To find the pressure that brings the shortest interatomic distance of HfN (rock salt) to 2.245 Å (within 0.004 Å), a series of r2SCAN calculations was run in the unnamed code. Runs are available only at -2, -1, 0, 3, 7, 15, 30, 50, 75 and 100 GPa.

The first run, at 0 GPa, gives 2.263 Å. So far the value is too high, and pressure usually brings the atoms closer together. On that basis 3 GPa is next. Outcome: 2.255 Å. A straight line through the last two runs reaches the target at about 6.7 GPa. The nearest available setting is 7 GPa, which gives 2.245 Å. The result meets the target (2.245 Å) within tolerance. Search complete.